Among 9 crystals of four elements, I searched for an elastic constant C12 of 89.69 GPa within 3.00 GPa, running PET-MAD-S 1.6 in UPET 0.3.1 for one candidate at a time.

The mean nearest-neighbour distance of each candidate is known from earlier calculations:

```json
[
  {"candidate": "GaPb2SbO6", "structure": "P4/mmm", "mean nearest-neighbour distance (Å)": 2.1084},
  {"candidate": "MgZrInIr", "structure": "F-43m", "mean nearest-neighbour distance (Å)": 2.8616},
  {"candidate": "Mg5Hg3SeS7", "structure": "P3m1", "mean nearest-neighbour distance (Å)": 2.4868},
  {"candidate": "Cd5Te2Se2S", "structure": "R3m", "mean nearest-neighbour distance (Å)": 2.6722},
  {"candidate": "Al3B2AsN6", "structure": "P3m1", "mean nearest-neighbour distance (Å)": 1.7299},
  {"candidate": "ZrHfTi2N4", "structure": "I-4m2", "mean nearest-neighbour distance (Å)": 2.1722},
  {"candidate": "Cs2CaZnBr6", "structure": "Fm-3m", "mean nearest-neighbour distance (Å)": 2.8989},
  {"candidate": "La2Pd3IrSi4", "structure": "P4mm", "mean nearest-neighbour distance (Å)": 2.6057},
  {"candidate": "Li2CdSiSe4", "structure": "I-4", "mean nearest-neighbour distance (Å)": 2.4009}
]
```

Earlier results for crystals of four elements show that those with a larger mean nearest-neighbour distance mostly have a lower elastic constant C12. That guides the choice here.

1. First candidate: Cd5Te2Se2S, with an elastic constant C12 of 33.27 GPa.
2. Below target, so the next candidate has a smaller mean nearest-neighbour distance: Li2CdSiSe4 at 2.4009 Å. It gives 23.66 GPa.
3. The rule of thumb fails for Li2CdSiSe4: its result is further from the target, so mean nearest-neighbour distance is not all that counts. Since the value is too low, a smaller mean nearest-neighbour distance is needed. ZrHfTi2N4, with 2.1722 Å, gives 89.93 GPa.

This crystal meets the target within the tolerance. Total: three runs.